We have 10 crystals that contain yttrium and want one with a band gap of 0.691 eV, give or take 0.090 eV. The band gap is calculated with PBE, using FLEUR MaX-R8.1, for one crystal at a time. Before these calculations, the structures had been relaxed with PBEsol, which is not the method used for the values here. Here are the candidates together with their known mean atomic mass.

| candidate | structure | mean atomic mass (u) |
|---|---|---|
| YIn3N4 | R-3m | 61 |
| Y2ScGaN4 | P4mm | 44 |
| YAg2 | I4/mmm | 102 |
| Y2Cd3Pb3 | P-6m2 | 142 |
| Y2C | R-3m | 63 |
| YSc2InO6 | R32 | 39 |
| YAlO3 | P3m1 | 33 |
| YSe | rock salt | 84 |
| Y2SeO2 | I4/mmm | 58 |
| YSc2 | R-3m | 60 |

The search is guided by a trend seen in earlier results for crystals that contain yttrium, where a higher mean atomic mass mostly goes with a smaller band gap. Our first calculation is for Y2SeO2, with a result of 2.197 eV. To bring the result down, we pick a crystal with a higher mean atomic mass, namely YAg2 at 102 u. The calculation gives 0.000 eV. A linear estimate from the last two results points to a mean atomic mass near 88 u. The closest remaining candidate is YSe (84 u), which gives 0.000 eV. We fell short, so next comes YIn3N4, whose mean atomic mass of 61 u is lower. Its result is 0.731 eV. That is within the tolerance, so this crystal is the one we wanted.